In this exercise, the biaxial strain in the (001) plane is varied until the mean nearest-neighbour distance of YSc2Al3N6 (C2/m) equals 2.060 Å within 0.001 Å. The values are calculated with PBEsol using Quantum ESPRESSO 7.5. The search is restricted to the settings at which runs can be performed, namely -2, -1, 0, +1 and +2 %.

A first calculation at 0 % gives a value of 2.050 Å. Because stretching a crystal usually moves its atoms apart, a result that is too low tells us on which side of the current setting to look. The next run uses +1 % and yields 2.055 Å. Drawing a straight line through the two most recent points, we expect the target at roughly +2.0 %. The closest setting we can use is +2 %. It gives 2.060 Å. This agrees with the target within the tolerance, and the search concludes.

The table that follows records each of the preceding runs, listed in the order in which they were carried out.

```
strain (%)	mean nearest-neighbour distance (Å)
0	2.050
1	2.055
2	2.060
```